Selection of a crystal from crystals of space group C2 by its minimum direct gap

Target: a minimum direct gap of 3.33 eV, within 0.20 eV. Candidates: 15 crystals of space group C2. Each is calculated in turn with HSE06 in VASP. The crystal structures had been relaxed with PBEsol before these calculations. The candidates and their known mean atomic masses are as follows.

| candidate | mean atomic mass (u) |
|---|---|
| Si2SnO6 | 30.1 |
| SnCO4 | 32.5 |
| TiSi2O6 | 22.2 |
| BiSbSe3 | 113.5 |
| SiGeO4 | 27.5 |
| Ta2Pb3O8 | 85.5 |
| BiSbTe3 | 142.7 |
| Nb2Pb3O8 | 72.0 |
| Si3Ge5Sn2 | 68.5 |
| ZrSi2O6 | 27.0 |
| SiSnS4 | 45.8 |
| Li2In2Te3S | 82.3 |
| BiSbS3 | 85.4 |
| Ga2Cu2Te3S | 85.2 |
| LaScSi2O7 | 32.0 |

Guide for the search: earlier results for crystals of space group C2. In these, the minimum direct gap is mostly smaller where the mean atomic mass is higher.

The search starts with BiSbSe3. The calculated minimum direct gap is 1.25 eV.

The result falls short. The search moves to a lower mean atomic mass. The candidate is Li2In2Te3S, at 82.3 u. The result is 2.26 eV.

The target should lie near a mean atomic mass of 49.2 u, by a straight line through the last two results. SiSnS4 has 45.8 u, the nearest value left. The calculation gives 2.75 eV.

Since the value is too low, SnCO4 follows. Its mean atomic mass of 32.5 u is lower. The calculation gives 3.36 eV.

The condition is fulfilled by this crystal. No further candidates are examined.